Finding the pressure that gives WP2 (C2/m) a chosen density

The task is to find the pressure at which the density of WP2 (C2/m) reaches 9.35 g/cm³, within 0.01 g/cm³. Calculations with r2SCAN in VASP answer it. Only 0, 1.5, 3, 4.5 and 6 GPa can be used. Other settings are not available for runs.

The search starts at 0 GPa. The result is 9.25 g/cm³. The value so far is too low. It is known that pressure raises the density. The next setting is therefore 3 GPa. It gives 9.39 g/cm³.

The last two runs define a straight line. It meets the target near 2.1 GPa. The run is made at 1.5 GPa, the nearest setting, and gives 9.32 g/cm³. The target, 9.35 g/cm³, sits between two neighbouring settings. These are 1.5 GPa and 3 GPa. Each result is outside the tolerance. 1.5 GPa gives the nearer value, 9.32 g/cm³. Interpolating between them gives roughly 2.1 GPa.